At which biaxial strain in the (110) plane does Ge (diamond) reach a maximum zone-centre phonon frequency without LO shift of 286.1 cm⁻¹, within 1.0 cm⁻¹? We determine this by PET-OMat-S calculations with UPET 0.3.1. For this question, only the settings -1.5, 0, +1.5 and +3 % are open to us in the runs.

At 0 %, the first calculation gives 276.8 cm⁻¹.
The value is below the target. A single run does not show the direction, so we try +3 % next and obtain 266.9 cm⁻¹.
A straight line through the last two runs reaches the target at about -2.8 %. The nearest available setting is -1.5 %, which gives 286.8 cm⁻¹.
The result is within the tolerance, which completes the search. In total we made three runs.